A search was made for the biaxial strain in the (0001) plane at which the volume per atom of PdTe (NiAs type) equals 21.882 Å³ to within 0.030 Å³, using r2SCAN as implemented in the unnamed code. Calculations are available only at -1.5, -0.75, 0, +0.75 and +1.5 %, so the search is confined to these settings.

The search begins at 0 %, where the value is 21.737 Å³. It is known that stretching a crystal usually gives it more volume. As the result so far was too low, the search continued with +0.75 %, yielding 21.894 Å³. That result falls within the tolerance, which brought the search to an end. An interpolation between the calculated points places an exact value of 21.882 Å³ near +0.693 %.